## Which biaxial strain in the (0001) plane gives Mn2CoIrGe2 (P-6m2) the maximum atomic spin moment I want

To find the biaxial strain in the (0001) plane at which the maximum atomic spin moment of Mn2CoIrGe2 (P-6m2) comes to 2.72 μB, give or take 0.01 μB, I did a series of PBEsol runs in VASP 6.6.1. Runs are possible at -2, -1, 0, +1 and +2 % and at no other settings.

I began with -1 % and got 2.67 μB. The value is below the target. To see which direction raises it, I ran 0 % next and got 2.72 μB. This meets the target of 2.72 μB within the tolerance, and I stopped after two runs.